At which biaxial strain in the (001) plane does NbW3SeS7 (Pm) attain an in-plane stress of −4.410 GPa, within 0.400 GPa? The question was addressed by a series of GFN1-xTB calculations in tblite. No settings other than -2, -1, +1 and +2 % are accessible in the calculations.

Starting at +1 % gave 1.923 GPa. Because more stretching needs more tensile stress, a result that is too high indicates on which side the next setting lies. −1 % was therefore run, giving −2.120 GPa. A straight line through the last two runs reaches the target at about −2.1 %. The nearest available setting, −2 %, gave −4.401 GPa. The target of −4.410 GPa is thereby met within the tolerance, and the search was stopped.